We want to find the pressure at which Li (bcc) has a volume per atom of 17.1 Å³, give or take 0.2 Å³. The runs use PBE in CP2K. The set of settings that can be run is fixed to 0, 1, 2 and 3 GPa.

We start at 0 GPa and get 20.3 Å³. The result so far is too high. Since pressure lowers the volume per atom, the next run moves to 2 GPa, which gives 18.0 Å³. From the last two runs, a linear estimate lands at about 2.8 GPa. The closest setting we have is 3 GPa. There the value is 17.2 Å³. This meets the target within the tolerance. The search took three runs in total.